This entry searches 12 crystals of three elements for a mean nearest-neighbour distance of 1.740 Å, within 0.040 Å. Each candidate is calculated in turn with PBE in GPAW. The table below gives the known mean atomic mass of every candidate.

| candidate | mean atomic mass (u) |
|---|---|
| LuAuGe (P6_3mc) | 148.19 |
| TiCrC (P3m1) | 37.29 |
| LiMgSn (P6_3/mmc) | 49.98 |
| Si3GeC4 (Cm) | 25.62 |
| Zn4SbAs (P4mm) | 76.37 |
| AlH2F (P4/mmm) | 12.00 |
| Ni5Pd3Si8 (Pm) | 52.34 |
| GaMo2C (P6_3/mmc) | 68.41 |
| Al2NiRu (Pmn2_1) | 53.43 |
| TaNbW2 (P4/mmm) | 160.38 |
| TaNbW2 (C2/m) | 160.38 |
| RuMoN2 (P3m1) | 56.26 |

Earlier data on crystals of three elements link the mean atomic mass to the mean nearest-neighbour distance. A higher mean atomic mass there mostly means a larger mean nearest-neighbour distance. This directs the search.

Starting with TaNbW2 (C2/m) gives 2.801 Å.

This is too high. A crystal with a lower mean atomic mass is next: Si3GeC4, with 25.62 u. It gives 1.805 Å.

The last two points, joined by a straight line, reach the target near a mean atomic mass of 16.83 u. AlH2F is the nearest candidate left (12.00 u). It gives 1.739 Å.

The crystal meets the target. No further candidates are needed.